This search targets a work function of 3.24 eV, within 0.04 eV, among 14 films with (110) faces that contain copper. Each candidate is calculated separately with r2SCAN in the unnamed plane-wave code.

The candidates and their mean nearest-neighbour distance, as obtained in earlier calculations, are:

```json
[
  {"candidate": "ScHfCu2(110)", "crystal structure": "P4/mmm", "film": "6.8 Å", "mean nearest-neighbour distance (Å)": 2.69},
  {"candidate": "CuSe(110)", "crystal structure": "zinc blende", "film": "3.8 Å", "mean nearest-neighbour distance (Å)": 2.27},
  {"candidate": "Al4Ni5Cu(110)", "crystal structure": "P4/mmm", "film": "8.1 Å", "mean nearest-neighbour distance (Å)": 2.41},
  {"candidate": "SrCu2Sb2(110)", "crystal structure": "P4/nmm", "film": "4.5 Å", "mean nearest-neighbour distance (Å)": 2.67},
  {"candidate": "Hf4ZnCuPt2(110)", "crystal structure": "–", "film": "9 Å, Zn at the surface", "mean nearest-neighbour distance (Å)": 2.77},
  {"candidate": "YCu(110)", "crystal structure": "CsCl type", "film": "12.1 Å", "mean nearest-neighbour distance (Å)": 2.88},
  {"candidate": "Hf4CuAuPt2(110)", "crystal structure": "–", "film": "9 Å, Au at the surface", "mean nearest-neighbour distance (Å)": 2.76},
  {"candidate": "Cu5Pd2(110)", "crystal structure": "–", "film": "9 Å, Pd at the surface", "mean nearest-neighbour distance (Å)": 2.52},
  {"candidate": "Zn2Cu2AgPdPt2(110)", "crystal structure": "–", "film": "9 Å, Pd at the surface", "mean nearest-neighbour distance (Å)": 2.59},
  {"candidate": "TiCu(110)", "crystal structure": "P4/nmm", "film": "8.8 Å", "mean nearest-neighbour distance (Å)": 2.53},
  {"candidate": "NiCu2(110)", "crystal structure": "fluorite", "film": "7.5 Å", "mean nearest-neighbour distance (Å)": 2.33},
  {"candidate": "NiCu(110)", "crystal structure": "P4/mmm", "film": "5.2 Å", "mean nearest-neighbour distance (Å)": 2.44},
  {"candidate": "Al2Cu3Sn10(110)", "crystal structure": "–", "film": "8 Å, Al at the surface", "mean nearest-neighbour distance (Å)": 2.62},
  {"candidate": "Hf4MnCuPt2(110)", "crystal structure": "–", "film": "9 Å, Mn at the surface", "mean nearest-neighbour distance (Å)": 2.64}
]
```

For films with (110) faces that contain copper, a smaller work function has mostly been found together with a larger mean nearest-neighbour distance, and the selection relies on this.

The search begins with NiCu(110). Its calculated work function is 4.88 eV. Since the value lies above the target, we choose YCu(110), a crystal with a larger mean nearest-neighbour distance (2.88 Å). It returns 3.25 eV. The search concludes with this crystal, which matches the target.